Using PET-OMAD-S calculations in UPET 0.3.1, one crystal at a time, we look among 13 chlorine-doped crystals for a substitution energy of −0.44 eV, within 0.10 eV.

Earlier calculations give the distance to the site's neighbours of each candidate, as listed in the table below.

<table>
<tr><th>candidate</th><th>crystal structure</th><th>defect</th><th>mean distance to neighbours (Å)</th></tr>
<tr><td>LaRu3B2</td><td>P6/mmm</td><td>Cl-doped, cell of 36 atoms</td><td>2.28</td></tr>
<tr><td>TiTeS</td><td>–</td><td>Cl-doped, sheet, cell of 36 atoms</td><td>2.58</td></tr>
<tr><td>PbTe</td><td>NiAs type</td><td>Cl-doped, cell of 32 atoms</td><td>3.27</td></tr>
<tr><td>LaMo6S8</td><td>R-3</td><td>Cl-doped, cell of 30 atoms</td><td>2.55</td></tr>
<tr><td>Sn4Pb2Se3S3</td><td>Pm</td><td>Cl-doped, cell of 24 atoms</td><td>3.07</td></tr>
<tr><td>In2PTe</td><td>R-3m</td><td>Cl-doped, cell of 28 atoms</td><td>3.02</td></tr>
<tr><td>Zr3TiC4</td><td>Pm-3m</td><td>Cl-doped, cell of 32 atoms</td><td>2.46</td></tr>
<tr><td>TaNbW2S8</td><td>–</td><td>Cl-doped, sheet, cell of 36 atoms</td><td>2.48</td></tr>
<tr><td>Ni3Se4</td><td>C2/m</td><td>Cl-doped, cell of 28 atoms</td><td>2.45</td></tr>
<tr><td>Zr4CN3</td><td>P2/m</td><td>Cl-doped, cell of 32 atoms</td><td>2.47</td></tr>
<tr><td>Ta2Se8I</td><td>I422</td><td>Cl-doped, cell of 44 atoms</td><td>3.06</td></tr>
<tr><td>Ti4C3N</td><td>Pm-3m</td><td>Cl-doped, cell of 32 atoms</td><td>2.34</td></tr>
<tr><td>Cd2SeS</td><td>P4/mmm</td><td>Cl-doped, cell of 32 atoms</td><td>2.90</td></tr>
</table>

Earlier results for chlorine-doped crystals show that distance to the site's neighbours and substitution energy mostly move in opposite directions, so that a larger distance to the site's neighbours tends to go with a smaller value of substitution energy. We use this to guide the choice among the candidates. Beginning with Cl-doped Ta2Se8I, we find −0.29 eV. We are above the target and therefore move to a larger distance to the site's neighbours. For Cl-doped Sn4Pb2Se3S3, at 3.07 Å, we find −0.37 eV. With this result the search ends, since the crystal matches the target of −0.44 eV.